A crystal with a wanted defect formation energy among point defects in crystals that contain iodine

Suppose a defect formation energy of 4.3 eV is required, within 0.2 eV. Which of 8 point defects in crystals that contain iodine provides it? We calculate candidates one at a time, using Quantum ESPRESSO with PBEsol.

The maximum shift of a host atom of each candidate is known from earlier calculations and is listed in the table below.

```
candidate    crystal structure                               defect  max. shift of a host atom (Å)
Ca3PI3                  I4_132    Cu interstitial, cell of 29 atoms                           0.36
CsGeIBr2                  Amm2    Br interstitial, cell of 31 atoms                           1.63
KI                   rock salt          K vacancy, cell of 31 atoms                           0.07
InCuPI              I2_12_12_1         Cu vacancy, cell of 31 atoms                           0.24
Ca2MgCdI2N2               Cmm2  Mg-on-Cd antisite, cell of 32 atoms                           0.17
CuI                   wurtzite     H interstitial, cell of 37 atoms                           0.91
NaI                  rock salt     H interstitial, cell of 33 atoms                           0.10
LaIO                    P4/nmm          O vacancy, cell of 23 atoms                           0.07
```

To guide the choice, we use a trend from earlier results for point defects in crystals that contain iodine: those with a larger maximum shift of a host atom mostly have a lower defect formation energy.

A first calculation on the H interstitial in NaI returns 2.1 eV. As the value falls short of the target, the next candidate should have a smaller maximum shift of a host atom. This is the K vacancy in KI, at 0.07 Å, which gives 4.3 eV. That result matches the target of 4.3 eV, and the search stops after two runs.